## Search over biaxial strain in the (0001) plane for a given minimum optical phonon frequency of YAl3 (P6_3/mmc)

For YAl3 (P6_3/mmc), the minimum optical phonon frequency depends on the biaxial strain in the (0001) plane. Runs with PET-OMAD-S in UPET find the biaxial strain in the (0001) plane that gives 123.38 cm⁻¹, within 0.40 cm⁻¹. Runs are possible only at -3.6, -2.4, -1.2 and 0 %.

Start at −3.6 %. The run gives 128.63 cm⁻¹. The first run used a setting at one end of the range. Its value was too high. Only settings on one side remain. The next run uses −1.2 %. It gives 123.33 cm⁻¹. The setting −1.2 % gives 123.33 cm⁻¹, which meets the target. The search used two runs.